## Finding a crystal with a chosen minimum optical phonon frequency among crystals of the Cu3Au type

This section records a search among 11 crystals of the Cu3Au type for one with a minimum optical phonon frequency of 111.70 cm⁻¹, with a tolerance of 3.00 cm⁻¹. Candidates are calculated one after another with MACE-MPA-0 using MACE. The following table lists the mean nearest-neighbour distance of the candidates, drawn from calculations carried out earlier.

| candidate | mean nearest-neighbour distance (Å) |
|---|---|
| YPt3 | 2.93 |
| PtMo3 | 2.81 |
| Fe3Pd | 2.64 |
| NaBi3 | 3.51 |
| PdMo3 | 2.81 |
| InPt3 | 2.87 |
| VIr3 | 2.72 |
| TaAg3 | 2.95 |
| NiMo3 | 2.73 |
| Al3In | 2.99 |
| InCu3 | 2.73 |

The choice is guided by earlier results for crystals of the Cu3Au type: within that group, those with a larger mean nearest-neighbour distance mostly show a lower minimum optical phonon frequency.

The first calculation, for NaBi3, yields 21.64 cm⁻¹. That falls short, so the next candidate is PtMo3, with a smaller mean nearest-neighbour distance of 2.81 Å. The calculation gives 89.64 cm⁻¹. Too low, so the search moves to a smaller mean nearest-neighbour distance. Fe3Pd, at 2.64 Å, yields 125.47 cm⁻¹. A linear estimate based on the last two results puts the required mean nearest-neighbour distance at about 2.71 Å. The nearest candidate left is VIr3, with 2.72 Å, and the calculation gives 112.06 cm⁻¹. Being within the tolerance, this crystal satisfies the search, and no further candidates are examined.